**Search over biaxial strain in the (0001) plane for the target mean nearest-neighbour distance of BiSb3Te6 (R3m)**

This search looks for the biaxial strain in the (0001) plane at which the mean nearest-neighbour distance of BiSb3Te6 (R3m) comes to 3.0331 Å, within 0.0005 Å, using CHGNet 0.3.0+D3(BJ) in the chgnet package. Our setup supports runs at -4.5, -3, -1.5 and 0 % only.

A first run at 0 % returns 3.0389 Å. Because stretching a crystal usually moves its atoms apart, a result that is too high points to -3 % as the next setting. That run gives 3.0328 Å. The target of 3.0331 Å is met within the tolerance, so no further run is needed. Interpolated between the runs, exactly 3.0331 Å lies at roughly -2.85 %.